Finding the biaxial strain in the (001) plane that gives Si2As3PO14 (P1) the wanted minimum direct gap

At which biaxial strain in the (001) plane does the minimum direct gap of Si2As3PO14 (P1) reach 4.565 eV, within 0.030 eV? I ran HSE06@PBE calculations in GPAW 26.7.0 to find out. Before these calculations, the structures had been relaxed with PBEsol. For this check, the available settings are -2, -1, 0, +1 and +2 %, so the answer has to come from one of those.

Run 1 at 0 % comes out at 4.707 eV. Above target. To see which way to go, the next run is at −1 %, with 4.824 eV.

A straight line through the last two runs reaches the target at about +1.2 %. The nearest available setting is +1 %, which gives 4.572 eV. With 4.572 eV at +1 %, the target is met. The search took three runs in all.